Using VASP with PBE, we look for the strain along [11-20] under uniaxial stress at which the transverse strain of Si3GeSnC3 (P3m1) comes to -0.318 %, to within 0.030 %. At settings other than -1.6, -0.8, +0.8 and +1.6 %, no runs can be done.

The search begins at +0.8 %, with a result of -0.155 %. It is known that a crystal that is stretched in one direction usually shrinks across it. With the current value too high, that points to +1.6 %, and the run there gives -0.313 %. The target of -0.318 % is met within the tolerance, and the search is complete after two runs.